At which strain along [100] under uniaxial stress does the minimum direct gap of SiGeSn2O8 (Pmmm) come to 0.61 eV, within 0.01 eV? We settle this by calculations with vdW-DF-C09 in SIESTA 5.4.2. These calculations start from structures previously relaxed with PBE. Calculations are available only at the following settings: -1.6, -0.8, 0, +0.8 and +1.6 %.

The search opens with a run at 0 %, which gives 0.67 eV.

The value is above the target, but a single run does not show the direction, so we try +0.8 % next and obtain 0.61 eV.

The result lies within the tolerance of the target value, so no further runs are needed.